Which pressure sets the volume per atom of GaAlN2 (R3m) to a given value

Calculations with PBEsol in VASP were used to find the pressure at which the volume per atom of GaAlN2 (R3m) is 10.71 Å³, within 0.02 Å³. Only 0, 1.5, 3 and 4.5 GPa can be run, and nothing in between.

First run, at 0 GPa: 10.92 Å³. The value so far is too high. Since pressure lowers the volume per atom, the next setting to try is 1.5 GPa, which gives 10.84 Å³. The last two runs, joined by a straight line, reach the target at roughly 3.9 GPa. At 4.5 GPa, the nearest possible setting, the result is 10.68 Å³. Between 1.5 GPa and 4.5 GPa the value crosses the target, so 3 GPa comes next. It gives 10.76 Å³. Neither 3 GPa nor 4.5 GPa gets within the tolerance, although the two are neighbours and their results enclose 10.71 Å³. Closest: 4.5 GPa (10.68 Å³). If the value varied linearly between them, the target would be reached at about 3.9 GPa.